## Matching a target Grüneisen parameter within a set of crystals that contain cadmium

Among 12 crystals that contain cadmium, we look for one with a Grüneisen parameter of 0.74, within 0.06, calculating the Grüneisen parameter with PET-OMAD-S in UPET for one candidate at a time.

The following table collects the Debye temperature for each candidate, as obtained in earlier calculations.

| candidate | elastic Debye temperature (K) |
|---|---|
| ZnCd2Te3 (I-4m2) | 178.1 |
| Cd4SeS3 (Cm) | 202.9 |
| Zn3CdSe4 (Cm) | 238.1 |
| Cd2TeSe (Cm) | 164.7 |
| MgCd3Te4 (P-43m) | 155.9 |
| MgCdC2O6 (R-3) | 520.1 |
| Ga2CdSe4 (I-4) | 218.0 |
| MgCd2Te2Se (P3m1) | 169.5 |
| SrCd2Ge2 (I4/mmm) | 190.9 |
| CdPt (WC type) | 230.4 |
| MgCdSe2 (R3m) | 191.4 |
| ZnCdC2O6 (R-3) | 460.2 |

For crystals that contain cadmium, earlier results indicate that the Grüneisen parameter is mostly larger where the Debye temperature is higher. We rely on this when choosing candidates.

For ZnCd2Te3, the first candidate, we obtain 0.50. To bring the result up, we pick a crystal with a higher Debye temperature, namely Ga2CdSe4 (218.0 K), and obtain 0.62. Following a straight line through the previous two results, the target lies at a Debye temperature of about 257.9 K. We therefore take Zn3CdSe4, whose Debye temperature of 238.1 K is closest among the rest, and obtain 0.71. This meets the target of 0.74 within the tolerance, so the search ends with this crystal.